Si2Sn (Cm): adjusting share of Sn replaced by C to reach a required lattice parameter b

The task is to find the share of Sn replaced by C at which Si2Sn (Cm) has a lattice parameter b of 12.3452 Å, to within 0.1000 Å. Calculations with PBEsol, run in VASP, are used for this. Calculations are available only at the following settings: 0, 25, 50, 75 and 100 %.

We begin at 25 %, which yields 11.7106 Å. The value is too low. To learn which way it moves, a second run is made at 75 %, and the result is 10.5175 Å.

That step increased the distance to the target. A run on the opposite side, at 0 %, gives 12.2987 Å. This agrees with the target of 12.3452 Å to within the tolerance, which ends the search after three runs.